**Target maximum zone-centre phonon frequency without LO shift across crystals that contain zinc**

Which of 8 crystals that contain zinc has a maximum zone-centre phonon frequency without LO shift of 177.3 cm⁻¹, within 8.0 cm⁻¹? The maximum zone-centre phonon frequency without LO shift is calculated with PBE+D3 in CP2K, one candidate at a time. The candidates and their known mean atomic masses:

| candidate | structure | mean atomic mass (u) |
|---|---|---|
| Zn3Bi2S2Cl8 | C2/m | 64.12 |
| ZnO | zinc blende | 40.69 |
| ZnHg2Te3 | I-4m2 | 141.56 |
| ZnSe | zinc blende | 72.18 |
| ZnS | zinc blende | 48.72 |
| Zn3SeS2 | P3m1 | 56.54 |
| ZnGeN2 | R3m | 41.51 |
| ZnTe | zinc blende | 96.49 |

In earlier results for crystals that contain zinc, those with a higher mean atomic mass mostly have a lower maximum zone-centre phonon frequency without LO shift. The choice of candidate follows this trend. For ZnO, the first candidate, the maximum zone-centre phonon frequency without LO shift comes out as 368.4 cm⁻¹. Since the result lies above the target, ZnSe comes next, with a higher mean atomic mass of 72.18 u. Its value is 210.6 cm⁻¹. The value exceeds the target, which points to a higher mean atomic mass. ZnTe, with 96.49 u, gives 179.5 cm⁻¹. This crystal is the one sought, and the search ends.